The aim is to find, among 10 crystals of space group C2/m, a crystal whose band gap is 5.18 eV within 0.20 eV. We use HSE06@PBE in GPAW and calculate one candidate at a time. The structures used here come from an earlier relaxation with PBE.

Below, each candidate is shown with its mean atomic mass, which is known beforehand.

| candidate | mean atomic mass (u) |
|---|---|
| AlGaO3 | 28.94 |
| Hf2In2O7 | 63.51 |
| Sn3Pb4Te7 | 148.44 |
| Pb6Se5S | 139.18 |
| Al2Se3 | 58.18 |
| Li2AgBr3 | 60.24 |
| Na3Ag2Cl5 | 46.20 |
| Cs4LiAgBi2 | 133.05 |
| ZrHfGe2O8 | 45.25 |
| Mg5ZnO6 | 23.57 |

The choice is guided by a trend seen in earlier results for crystals of space group C2/m: a higher mean atomic mass mostly means a smaller band gap.

We start with Hf2In2O7, which gives 4.11 eV. Too low, so we pick a lower mean atomic mass. For AlGaO3, with 28.94 u, we get 4.85 eV. The result is below the target. Next is Mg5ZnO6, with a lower mean atomic mass of 23.57 u, which gives 5.32 eV. This is the crystal we were after, which ends the search after three runs.